The aim is to find the pressure that brings the mean nearest-neighbour distance of ZnSn3O4 (P4mm) to 2.0885 Å, to within 0.0008 Å. Each run is a calculation with PBE+D3(BJ) in GPAW. Calculations are available only at 0, 1.5, 3 and 6 GPa.

The first run, at 1.5 GPa, gives 2.0908 Å. So far the value is too high. It is known that pressure usually brings the atoms closer together, and this points to 6 GPa as the next setting. The calculation there gives 2.0840 Å. By a linear estimate from the last two runs, the target lies at about 3.0 GPa. The closest setting that can be used is 3 GPa, and it gives 2.0867 Å. Neither 1.5 GPa nor 3 GPa gives a result within the tolerance, even though they are neighbours and the target of 2.0885 Å lies between their results. The closer one is 3 GPa, at 2.0867 Å. A straight-line estimate puts the target at about 2.3 GPa.